The question is which of 8 nitrogen-doped crystals has a substitution energy of 1.8 eV, within 0.3 eV. The substitution energy is calculated with PBE in Quantum ESPRESSO 7.5, one candidate after the other.

Earlier calculations give the change in volume per atom of every candidate. The values are listed below.

| candidate | crystal structure | defect | change in volume (%) |
|---|---|---|---|
| Al2CS | R3m | N-doped, −2% biaxial strain in the (0001) plane, cell of 28 atoms | -0.725 |
| TaSiC2 | P6_3mc | N-doped, cell of 48 atoms | -0.337 |
| SrGePbO4 | P2_12_12_1 | N-doped, cell of 28 atoms | 0.266 |
| LaHO | P4/nmm | N-doped, cell of 24 atoms | 0.663 |
| ZrHfO4 | P-4m2 | N-doped, cell of 24 atoms | 0.723 |
| In2TeC | R3m | N-doped, cell of 28 atoms | 0.397 |
| Sr2HfTiO6 | I4/m | N-doped, cell of 40 atoms | 0.575 |
| In4AsP3 | Pm | N-doped, cell of 32 atoms | -2.901 |

The search relies on a rule for nitrogen-doped crystals. From earlier results, those with a larger change in volume per atom mostly show a higher substitution energy.

We start with N-doped In2TeC. It gives -0.9 eV. This is too low. So a crystal with a larger change in volume per atom is next: N-doped ZrHfO4, with 0.723 %. It gives 5.5 eV. A linear estimate from the last two results gives a change in volume per atom of about 0.535 %. The closest remaining candidate is N-doped Sr2HfTiO6, at 0.575 %. The result is 5.3 eV. After three runs, the search stopped without a hit. The expected range for the change in volume per atom is 0.397 % to 0.575 %. This follows from the results and the rule used to pick candidates. No untried candidate is inside this range. The best result was -0.9 eV, for N-doped In2TeC.